Which of 15 crystals of four elements has a formation energy of −0.56 eV/atom, within 0.10 eV/atom? The formation energy is calculated with PBE+U in VASP 6.6.1, one candidate at a time.

The candidates are listed with their known mean atomic masses:

| candidate | structure | mean atomic mass (u) |
|---|---|---|
| CsVW2O8 | C2/m | 56.6 |
| GdCr2Cu4Ge6 | Cmm2 | 73.2 |
| VNiP2O8 | P2_1/m | 25.0 |
| KMnCdF6 | Imma | 35.6 |
| TlNiAsO4 | C2/c | 57.4 |
| CsNi2P6O18 | C2/m | 26.8 |
| RbK3V2F12 | P-4m2 | 29.6 |
| TaCrAgO4 | P4_322 | 57.8 |
| GdAl4Ga4Ni4 | I4/mmm | 59.9 |
| Li5Ni5Sn2O12 | C2 | 31.6 |
| NiAgMo2O8 | C2/c | 40.5 |
| Gd3CuSnS7 | P6_3 | 73.2 |
| CsVCdF6 | Imma | 45.6 |
| Ba2VInO6 | P-3m1 | 53.6 |
| MnNiGeO4 | Imma | 35.8 |

In earlier results for crystals of four elements, the formation energy is mostly higher where the mean atomic mass is higher. This was taken as a guide for the search among crystals of four elements. Starting with RbK3V2F12, a formation energy of −3.17 eV/atom is obtained. To raise the value, GdCr2Cu4Ge6 is calculated (mean atomic mass 73.2 u, higher): −0.09 eV/atom. Too high. Next is GdAl4Ga4Ni4, whose mean atomic mass is lower (59.9 u). Result: −0.49 eV/atom. This crystal is the one sought, and the search ends here.